# Finding the thickness of a film with (11-20) faces that gives NaAlSeS (R3m) a target ionisation energy

For NaAlSeS (R3m), we look for the thickness of a film with (11-20) faces giving an ionisation energy of 4.767 eV, accepting results within 0.020 eV. The calculations use LDA in Quantum ESPRESSO. No intermediate settings are available, as runs are limited to 5.4, 9, 12.6 and 16.2 Å.

Starting at 16.2 Å gives a value of 5.084 eV.

The first run used a setting at the end of the available range, and its result was too high. Only settings on one side therefore remain, and the next to try is 9 Å, which gives 5.003 eV.

Since the value has moved towards the target but not reached it, 5.4 Å is tried next, with a result of 4.762 eV.

With this value inside the tolerance, the workflow finishes.